The volume per atom of NbSnPb2O6 (P4/mmm) was to be brought to 12.5 Å³, within 0.1 Å³, by choosing the pressure. Each run used LDA in VASP. Runs were possible only at 0, 5, 10 and 15 GPa.

The search started at 0 GPa, which gave 13.2 Å³. The value so far was too high. Since pressure lowers the volume per atom, the next run used 10 GPa, which gave 12.5 Å³. The result fell inside the tolerance, so no further runs were made. The search took two runs.